### Tuning the volume per atom of TiMo3N4 (P2/m) by biaxial strain in the (001) plane

The question is which biaxial strain in the (001) plane gives TiMo3N4 (P2/m) a volume per atom of 10.19 Å³, allowing 0.02 Å³. It is settled by SevenNet-l3i5 calculations in SevenNet. Of all possible settings, only -0.8, 0, +0.8 and +1.6 % are covered by calculations.

At 0 %, the starting point, the result is 10.09 Å³. It is known that stretching a crystal usually gives it more volume. With the current value too low, the next run uses +0.8 % and yields 10.20 Å³. That result meets the target of 10.19 Å³ within the tolerance, so no further runs are needed. An exact value of 10.19 Å³ corresponds, by interpolation, to about +0.727 %.